For LaLuAl2O6 (I-42m), the biaxial strain in the (001) plane is varied until the calculated minimum direct gap equals 4.89 eV within 0.01 eV. All runs use mBJ in VASP 6.6.1. The atomic positions and cell shapes were optimized in advance with another method, r2SCAN. Calculations are available only at the settings 0, +1, +2 and +3 %.

At 0 %, the first calculation yields 4.99 eV.

First run: extreme setting, value too high. Only the settings on one side remain, so +1 % comes next. Result: 4.89 eV.

This is close enough to the target of 4.89 eV, and the search stops.